Among 11 crystals of space group P2/m, a crystal with an effective hole mass of 1.216 mₑ, within 0.070 mₑ, is sought. Each candidate is calculated in turn with PBEsol using VASP.

Values of minimum direct gap for all candidates are available from previous calculations:

| candidate | minimum direct gap (eV) |
|---|---|
| CaBrCl | 4.72 |
| CaYScTe2Se2 | 0.50 |
| YScAl2N4 | 0.59 |
| RbMg4ScAs4 | 0.52 |
| KSc2AgSe4 | 0.90 |
| YSc2InN4 | 0.69 |
| Si2GeSnO8 | 2.42 |
| GaInAg2O4 | 0.42 |
| SiGe3O8 | 2.20 |
| Ti3GeO8 | 1.57 |
| ZrHf2GeO8 | 2.58 |

In earlier results for crystals of space group P2/m, the effective hole mass is mostly larger when the minimum direct gap is larger. This relation is used to select the next candidate.

The calculation for YScAl2N4, chosen first, gives an effective hole mass of 0.459 mₑ. This is below the target, so the next candidate has a larger minimum direct gap: SiGe3O8, with a minimum direct gap of 2.20 eV. It gives 1.258 mₑ. This matches the target within the tolerance, so this crystal is the one sought.